Finding the share of La replaced by Bi that gives La3GaBr3 (Pm-3m) the wanted density

At which share of La replaced by Bi does La3GaBr3 (Pm-3m) have a density of 5.4 g/cm³? We accept a deviation of 0.1 g/cm³. The calculations use PET-OMAD-S in UPET 0.3.1. You can run the calculation at 0, 33.3, 66.7 and 100 %, but at no other setting.

The first run is at 33.3 %. It gives 5.8 g/cm³.

The result is above the target. To find the direction, we run at 0 %. This gives 5.4 g/cm³.

The result is within the tolerance. The search is done.